The search covers 10 crystals of space group R-3m, of which one with a density of 7.91 g/cm³, to within 0.20 g/cm³, is required. Each candidate is calculated individually with PBE+D3(BJ) in VASP 6.6.1. The mean atomic mass of each candidate, already known, is listed in the following table.

```
candidate	mean atomic mass (u)
NbO2	41.63
TaSe2	112.96
Ba2C	95.56
Nb4C3	58.24
TaS2	81.69
TaTe2	145.38
Bi4Te3	174.10
ScCl	40.20
Sb10S3	101.06
Bi2Te3	160.15
```

The choice is guided by a trend in earlier results for crystals of space group R-3m: those with a higher mean atomic mass mostly show a higher density.

The search begins with NbO2, whose density is calculated to be 5.88 g/cm³. The result lies below the target. A candidate with a higher mean atomic mass is therefore selected, namely Ba2C, at 95.56 u, and its calculation yields 4.61 g/cm³. Contrary to the rule of thumb, the calculation for Ba2C moves the result away from the target, so factors other than the mean atomic mass must play a part. The search continues. Since the value falls short of the target, the next candidate should have a higher mean atomic mass. The choice falls on Bi4Te3 (174.10 u), which gives 8.54 g/cm³. The last two results, joined by a straight line, point to a mean atomic mass of about 161.51 u. This is best matched among the remaining candidates by Bi2Te3 (160.15 u), for which the value is 7.91 g/cm³. This identifies the crystal sought, and the search concludes after four runs.